We search 10 crystals that contain titanium for a formation energy of -0.49 eV/atom, allowing a deviation of 0.06 eV/atom. The calculations, one candidate at a time, use PBE in SIESTA. Earlier calculations already give the volume per atom for each candidate, as listed in the following table.

```
candidate	structure	volume per atom (Å³)
Ti3VSi2Ge2	Pm	15.3
TiTa3O8	P2/m	11.7
Ti7CrCN3	C2	12.6
TiAlW4	Cmme	16.1
TiNiSi	half-Heusler	14.5
Ti3WSi2Ge2	Pmm2	15.7
ZrTiN2	R-3m	10.9
TiW2CN2	P-6m2	10.2
Ti3TaSi4	Pmmm	15.1
Ti2TaNbRu4	P4/mmm	15.4
```

The choice of candidates is guided by earlier results for crystals that contain titanium, in which a larger volume per atom mostly comes with a higher formation energy.

The first candidate is TiAlW4, and the calculation gives 0.00 eV/atom.

The result lies above the target. Following the rule of thumb, we pick a crystal whose volume per atom is smaller, namely TiNiSi (14.5 Å³), and obtain -0.76 eV/atom.

From the last two results, a linear estimate gives a volume per atom of roughly 15.1 Å³. Among the candidates left, Ti3TaSi4 is nearest with 15.1 Å³. The result is -0.46 eV/atom.

This matches the target of -0.49 eV/atom, so the search stops after three runs.